**The band gap of SiO2 (P6_222) as a function of biaxial strain in the (10-10) plane**

The question here: at what biaxial strain in the (10-10) plane does the band gap of SiO2 (P6_222) reach 6.344 eV, within 0.009 eV? We answer it with r2SCAN calculations in GPAW. In this set of calculations, runs are possible at -2, -1, 0, +1 and +2 % and nowhere in between.

Our first calculation is at −1 %, and it gives 6.378 eV.

Too high so far. A second run at 0 %, to learn the direction, gives 6.350 eV. This is within the tolerance, and no further runs are needed.